We look for the strain along [010] under uniaxial stress that brings the transverse strain of Cd2Au3 (C2/m) to -0.26 % (tolerance 0.05 %), calculating with PBEsol in VASP 6.6.1. Runs are restricted to -1, -0.5, +0.5 and +1 %, and no other settings can be requested.

At -1 %, the calculation gives 0.52 %. The current result is too high, and a crystal that is stretched in one direction usually shrinks across it. The search therefore moves to -0.5 % and obtains 0.24 %. A straight line through the two latest runs hits the target near +0.39 %, so the next run is at +0.5 %. It gives -0.24 %. This meets the target of -0.26 % within tolerance, and the search ends after three runs in total.